Calculations with optB88-vdW, run in SIESTA, are used to find the pressure at which Ba2TiSnO6 (Fm-3m) has a volume per atom of 13.228 Å³ to within 0.030 Å³. The available settings are limited to 0, 2, 4, 6 and 8 GPa.

First run: 13.867 Å³ at 0 GPa.

The value so far is too high. Since pressure lowers the volume per atom, the next setting is 2 GPa, which gives 13.691 Å³.

The straight line through the two most recent runs meets the target at about 7.3 GPa. At 8 GPa, the nearest setting, the result is 13.225 Å³.

That is close enough to 13.228 Å³, and the search finishes here.